Density of ZnAg2SiO4 (Pc) as a function of share of O replaced by S

The share of O replaced by S is varied until the calculated density of ZnAg2SiO4 (Pc) comes within 0.1 g/cm³ of 4.9 g/cm³. All runs use MACE-MPA-0+D3(BJ) in MACE. Results may be obtained at 0, 25, 62.5, 87.5 and 100 %, but not at intermediate or other settings.

At 0 %, the first run yields 5.9 g/cm³. At the limit of the range the value obtained was higher than required. The search therefore moves inward to 25 %, for which the calculation gives 5.6 g/cm³. The straight line through the two most recent points crosses the target at about 83 %. A run at 87.5 %, the nearest available setting, gives 4.6 g/cm³. A linear estimate from the last two runs places the target near 69 %. The closest available setting is 62.5 %, which gives 4.9 g/cm³. As this is within the tolerance of the target value, no further runs were made. The search required four runs.

All calculations described above are summarized below in chronological order.

| share replaced (%) | density (g/cm³) |
|---|---|
| 0 | 5.9 |
| 25 | 5.6 |
| 87.5 | 4.6 |
| 62.5 | 4.9 |